### Finding the biaxial strain in the (0001) plane at which HgZnTe2 (R3m) reaches a target mean nearest-neighbour distance

Which biaxial strain in the (0001) plane gives HgZnTe2 (R3m) a mean nearest-neighbour distance of 2.7163 Å? We accept results within 0.0020 Å. The calculations use GPAW with PBE. Only a fixed set of settings can be used. These are -2, -1, 0, +1 and +2 %.

At +1 %, the first run gives 2.7325 Å.

From physics we know that stretching a crystal usually moves its atoms apart. The current value is too high, so we move to -1 %. The result is 2.7168 Å. This is close enough to 2.7163 Å. The search ends after two runs.